The pressure is sought at which AlAuI4 (R-3m) has a lattice parameter a of 4.03 Å within 0.01 Å. Each run is a PBE+D3(BJ) calculation in the unnamed plane-wave code. The accessible settings are limited to 0, 0.5, 1 and 2 GPa.

The search begins at 1 GPa, giving 4.06 Å. The current value is too high. It is known that pressure usually shortens the lattice parameters, so the search moves to 2 GPa and obtains 4.02 Å. The result is within the tolerance, so the search stops here, after two runs. Interpolated between runs, 4.03 Å corresponds to about 1.750 GPa.